## Biaxial strain in the (100) plane as a means of setting the minimum direct gap of Sc2TeS2 (Immm)

Using VASP 6.6.1 at the r2SCAN level, we search for the biaxial strain in the (100) plane at which the minimum direct gap of Sc2TeS2 (Immm) equals 1.553 eV within 0.006 eV. The available runs are restricted to settings of 0, +1.5, +3 and +4.5 %.

We begin at 0 %, which gives 1.579 eV. A result that is too high at the outermost setting leaves only one direction open. The subsequent run therefore used +1.5 %, for which the value was 1.551 eV. This value lies within the tolerance, and the search therefore ends after two runs. An interpolation between the calculated points places exactly 1.553 eV at about +1.39 %.